The aim is to find the thickness of a film with (010) faces that brings the electron affinity of Ag2Se (Cmcm) to 4.42 eV within 0.04 eV. We calculate this with PBEsol in GPAW. We compute this quantity only at 3.9, 7.8, 11.6 and 15.5 Å.

We start at 15.5 Å and obtain 4.54 eV. Because the first run sits at an extreme setting and its value exceeds the target, every remaining candidate lies on one side. The next run uses 7.8 Å and yields 4.21 eV. The target lies between the results at 7.8 Å and 15.5 Å, so we run at 11.6 Å next, which gives 4.41 eV. This meets the target: 11.6 Å gives 4.41 eV.

The complete set of runs, in the order we ran them, is as follows.

| thickness (Å) | electron affinity (eV) |
|---|---|
| 15.5 | 4.54 |
| 7.8 | 4.21 |
| 11.6 | 4.41 |